Finding the biaxial strain in the (001) plane that gives HfTiO4 (Pnc2) its target minimum direct gap

The question for HfTiO4 (Pnc2) is at which biaxial strain in the (001) plane its minimum direct gap reaches 3.192 eV, within 0.007 eV. We are answering it with PBE calculations in VASP 6.6.1. Only -2.4, -1.2, 0, +1.2 and +2.4 % are open to us as settings for the runs.

Starting from 0 %, we get 3.102 eV. This falls short of the target, and a single run gives no direction, so we added a run at +2.4 %. The result is 2.856 eV. A straight line through the last two runs reaches the target at about -0.9 %. The nearest setting we can use is -1.2 %, which gives 3.171 eV. Since the last step was in the right direction but too short, we pushed on to -2.4 %, which gives 3.188 eV. We are now within the tolerance of the target, so no further runs are needed. In total the search took four runs.